## Searching crystals of space group Pm for a target formation energy

Using r2SCAN+D3(BJ) in VASP, we look through 13 crystals of space group Pm one by one for a formation energy of −1.34 eV/atom, within 0.05 eV/atom.

The mean atomic mass of all candidates is already available, as shown in the following table.

| candidate | mean atomic mass (u) |
|---|---|
| Hf2W2SeS7 | 85.7 |
| ZrHfSn2S8 | 63.6 |
| ZrTeSe2 | 94.2 |
| LuTaSe2S2 | 96.3 |
| Zr2Te3Se | 107.4 |
| HfPt3Se5S3 | 104.6 |
| TaNb2VO10 | 41.3 |
| Mo2Sn2Te5S3 | 97.0 |
| ZrTiS6 | 41.4 |
| Sb5As3Se12 | 89.1 |
| YTaSe5S | 87.1 |
| Hg4SeS3 | 122.2 |
| Ti2Sn2Se3S5 | 60.9 |

Earlier results for crystals of space group Pm show that those with a higher mean atomic mass mostly have a higher formation energy, which guides the choice.

Starting with Ti2Sn2Se3S5, the result is −0.93 eV/atom. The result is too high. Choosing a lower mean atomic mass, we take ZrTiS6, whose mean atomic mass is 41.4 u, and get −1.36 eV/atom. This is the crystal we were looking for, so the search ends here.